Target: a density of 4.1 g/cm³ within 0.2 g/cm³, among 13 crystals that contain titanium. Each candidate is calculated in turn with PBEsol in VASP 6.6.1.

Mean atomic mass, already known, for each candidate:

<table>
<tr><th>candidate</th><th>mean atomic mass (u)</th></tr>
<tr><td>HfTiCN (P3m1)</td><td>63.09</td></tr>
<tr><td>Ti2Mo2CN3 (Imm2)</td><td>42.71</td></tr>
<tr><td>TiPbTeO2 (I4mm)</td><td>82.93</td></tr>
<tr><td>TiAl6Mo (P4/mmm)</td><td>38.21</td></tr>
<tr><td>Ti7NbN8 (C2/m)</td><td>33.75</td></tr>
<tr><td>MgTiPt2 (P4/mmm)</td><td>115.58</td></tr>
<tr><td>K2TiWO6 (P4/mmm)</td><td>40.59</td></tr>
<tr><td>Ti2GaAgO6 (P4/mmm)</td><td>36.93</td></tr>
<tr><td>Ti3CN2 (P-3m1)</td><td>30.60</td></tr>
<tr><td>Ti3Ni3O8 (R-3m)</td><td>31.98</td></tr>
<tr><td>Na2TiMoO6 (R3)</td><td>28.58</td></tr>
<tr><td>TiMoN (Imma)</td><td>52.61</td></tr>
<tr><td>TiPdSi2 (Pmmm)</td><td>52.61</td></tr>
</table>

Earlier results for crystals that contain titanium show that a higher mean atomic mass mostly goes with a higher density. This guides the choice of candidates. Candidate 1 is Ti3Ni3O8, with a density of 5.2 g/cm³. The value is above the target, so the next candidate has a lower mean atomic mass. This is Na2TiMoO6 (28.58 u), which gives 4.2 g/cm³. This crystal is the one looked for, and the search ends here.